Which pressure gives BaLiLaTeO6 (F-43m) a volume per atom of 12.28 Å³? The tolerance is 0.07 Å³. Runs with PBE in VASP settle this. Runs are available only at the following settings: 0, 4, 8 and 16 GPa.

The first run, at 0 GPa, gives 13.12 Å³. The result up to now is too high. The relevant fact is that pressure lowers the volume per atom. This points toward 8 GPa. At 8 GPa the value is 12.29 Å³. This lies within the tolerance, and the search ends.